In this part we want to find which of 14 crystals that contain lithium has an effective hole mass of 1.175 mₑ, within 0.090 mₑ. The effective hole mass is calculated for one candidate at a time with r2SCAN in VASP. All crystal structures come from an earlier relaxation with PBEsol.

The table below lists the band gap of each candidate, taken from earlier calculations.

| candidate | band gap (eV) |
|---|---|
| LiZnPTeSe3 (P1) | 1.4 |
| LiV2BiO7 (C2) | 2.6 |
| Na3LiAl4O8 (C2) | 4.6 |
| Li5AsO (F-43m) | 1.0 |
| Li4TaNbVBiO12 (R3) | 2.0 |
| Li4TaV2BiO12 (R3) | 1.7 |
| LiNbO2 (P6_3/mmc) | 1.8 |
| Li4SiGeO6 (Cm) | 4.9 |
| Li4Ti2SiSnO10 (P-4m2) | 3.9 |
| Li3SbO4 (I4/mmm) | 2.5 |
| Na5Li3Te4 (P-43m) | 3.0 |
| LiCrPBr (P3m1) | 0.7 |
| Li5AgSO2 (P4/mmm) | 2.8 |
| LiSbTeO (R3m) | 0.9 |

For crystals that contain lithium, a larger band gap usually goes along with a larger effective hole mass, based on earlier results. This helped us choose the next candidate.

1. For Li4TaNbVBiO12, our first candidate, we get an effective hole mass of 2.127 mₑ.
2. This is higher than we want, so we went to LiCrPBr, whose band gap of 0.7 eV is smaller. We get 1.161 mₑ.

That is close enough, so this is the one.